At which pressure does the lattice parameter a of HfTiSi4 (F222) reach 4.927 Å, within 0.006 Å? Calculations with PBE in CP2K answer this. We are restricted to runs at 0, 2.5, 5 and 7.5 GPa.

The search begins with a run at 5 GPa, which gives 4.884 Å. It is known that pressure usually shortens the lattice parameters. Since the value so far is too low, this points the search toward 2.5 GPa, and that setting gives 4.911 Å. The linear estimate from the last two runs is about 1.0 GPa. The closest setting we can use is 0 GPa, and there the result is 4.940 Å. Between the neighbouring settings 0 GPa and 2.5 GPa the result passes the target of 4.927 Å, but neither of them lands within the tolerance. Of the two, 0 GPa comes closest, giving 4.940 Å. Drawing a straight line between the two results, the target would be reached at about 1.1 GPa.